# How we set the in-plane stress of Ti3Nb2N5 (R-3m) by changing the biaxial strain in the (10-10) plane

We used the unnamed code with PBEsol to work out which biaxial strain in the (10-10) plane gave Ti3Nb2N5 (R-3m) an in-plane stress of -9.683 GPa, allowing 0.900 GPa either way. Only the settings -1.6, -0.8, +0.8 and +1.6 % are admissible for the calculations.

To begin with we ran at +1.6 %, and the result was 8.802 GPa. Since more stretching needs more tensile stress, and our value was too high, we went to +0.8 % next. It came out at 4.505 GPa. The linear estimate from the last two runs put the target at about -1.84 %, so we went to -1.6 %, the nearest available setting. That gave -9.053 GPa. That fell inside the tolerance, and we were done after three runs.